### Which of the crystals that contain tin has the wanted mean nearest-neighbour distance

Which of these 10 crystals that contain tin has a mean nearest-neighbour distance of 2.12 Å, within 0.04 Å? The mean nearest-neighbour distance is calculated with r2SCAN in VASP, one candidate at a time. Each candidate's mean atomic mass is already available, as listed here.

```json
[
  {"candidate": "Ti3Ge3SnC (Cm)", "mean atomic mass (u)": 61.5},
  {"candidate": "Cs2SnPbBr6 (Fm-3m)", "mean atomic mass (u)": 107.1},
  {"candidate": "LaScTiSnO6 (F-43m)", "mean atomic mass (u)": 44.6},
  {"candidate": "TiSnO4 (Cc)", "mean atomic mass (u)": 38.4},
  {"candidate": "BaAl2SnO6 (P4/mmm)", "mean atomic mass (u)": 40.6},
  {"candidate": "Ge7Sn5 (C2)", "mean atomic mass (u)": 91.8},
  {"candidate": "Si10GeSn5 (P2)", "mean atomic mass (u)": 59.2},
  {"candidate": "In3Ag2Sn (C2/m)", "mean atomic mass (u)": 113.2},
  {"candidate": "MgSn2Pb2Te5 (P4mm)", "mean atomic mass (u)": 131.4},
  {"candidate": "Si2Sn (Cm)", "mean atomic mass (u)": 58.3}
]
```

For crystals that contain tin, earlier results point to a simple pattern: the mean atomic mass and the mean nearest-neighbour distance tend to rise together. A higher mean atomic mass mostly means a larger mean nearest-neighbour distance, and the choice follows from that.

The search starts with Si10GeSn5, which gives 2.46 Å. To bring the value down, a crystal with a lower mean atomic mass is needed. TiSnO4, with a mean atomic mass of 38.4 u, gives 1.83 Å. The last two results, joined by a straight line, suggest a mean atomic mass of about 48.0 u. Next is therefore LaScTiSnO6, at 44.6 u, the nearest remaining candidate, giving 2.13 Å. That matches 2.12 Å within the tolerance, so this crystal is the one sought, found after three runs.